Which of 14 crystals that contain gallium has a Debye temperature of 187.4 K within 20.0 K? Debye temperature is calculated one candidate at a time with SevenNet-0+D3(BJ) in SevenNet. Each candidate's volume per atom is already known from earlier calculations:

```json
[
  {"candidate": "AlGaSbAs (P3m1)", "volume per atom (Å³)": 25.66},
  {"candidate": "Sr2CaGa3Ge3H3 (R3)", "volume per atom (Å³)": 18.06},
  {"candidate": "AlGa3In2N6 (P31m)", "volume per atom (Å³)": 12.62},
  {"candidate": "AlGaInN3 (Cc)", "volume per atom (Å³)": 12.31},
  {"candidate": "AlGaBP3 (Pm)", "volume per atom (Å³)": 16.93},
  {"candidate": "Al2Ga3InN6 (P31m)", "volume per atom (Å³)": 11.69},
  {"candidate": "AlGa3In2Sb6 (P3m1)", "volume per atom (Å³)": 30.84},
  {"candidate": "ScGaIn2O6 (R-3)", "volume per atom (Å³)": 11.93},
  {"candidate": "AlGa4As4P (R3m)", "volume per atom (Å³)": 22.28},
  {"candidate": "AlGaIn2S6 (P-6m2)", "volume per atom (Å³)": 20.85},
  {"candidate": "Al3Ga4As7 (C2)", "volume per atom (Å³)": 22.84},
  {"candidate": "Y2AlGaO6 (R3)", "volume per atom (Å³)": 10.77},
  {"candidate": "Ga4GeSb2Te (Fmm2)", "volume per atom (Å³)": 27.80},
  {"candidate": "TaGaO4 (C2/m)", "volume per atom (Å³)": 12.69}
]
```

The search is guided by earlier results for crystals that contain gallium: where the volume per atom is larger, the Debye temperature is mostly lower. Candidate 1 is Al3Ga4As7, with a Debye temperature of 299.1 K. Above the target, so a larger volume per atom is tried next. AlGaSbAs, at 25.66 Å³, gives 230.1 K. A straight line through the last two results puts the target at a volume per atom of about 27.41 Å³. Nearest among those left is Ga4GeSb2Te (27.80 Å³), giving 174.5 K. Match found after three runs: this crystal meets 187.4 K within tolerance.